There are 10 crystals that contain niobium to choose from. We look for one with a formation energy of -0.991 eV/atom, within 0.020 eV/atom. The formation energy is calculated with PBE+D3(BJ) in GPAW, one candidate at a time.

The table below lists the volume per atom of each candidate from earlier calculations.

```
candidate          volume per atom (Å³)
NbW2MoSe8 (Pmm2)                 20.015
NbVReWS8 (Pmm2)                  17.033
NbPBr (P3m1)                     20.040
NbBi2SbF2 (P-6m2)                20.526
NbReWS6 (Cm)                     17.466
NbWMo2Se8 (P3m1)                 20.035
NbPF (P-6m2)                     15.394
NbMo2Se3S3 (P3m1)                18.633
NbGaSe4 (P2/m)                   21.995
NbVSe4 (P-6m2)                   20.254
```

We know something about crystals that contain niobium from earlier results. Their volume per atom and formation energy mostly rise together. So a candidate with a larger volume per atom likely has a higher formation energy.

1. First comes NbWMo2Se8. The calculated formation energy is -0.689 eV/atom.
2. The result is above the target. The next candidate should have a smaller volume per atom. We take NbVReWS8, whose volume per atom is 17.033 Å³. It gives -0.907 eV/atom.
3. Draw a straight line through the last two points. It meets the target at a volume per atom of about 15.876 Å³. We take NbPF, with 15.394 Å³, which gives -0.996 eV/atom.

The tolerance is met. We have found the crystal we were looking for.